The question is at which strain along [0001] under uniaxial stress the volume per atom of CaH12Br2O6 (P321) reaches 10.422 Å³. A tolerance of 0.007 Å³ is allowed. Calculations with PBEsol in VASP answer it. The available settings are -1, -0.5, 0, +0.5 and +1 %. No others can be used.

We start at -0.5 %. The result is 10.324 Å³. The value so far is too low. We know that stretching a crystal usually gives it more volume. The next setting is therefore 0 %. It gives 10.352 Å³. The linear estimate from the last two runs is about +1.25 %. We run the nearest setting, +1 %. The result is 10.424 Å³. This matches the target of 10.422 Å³ within the tolerance. The search ends after three runs.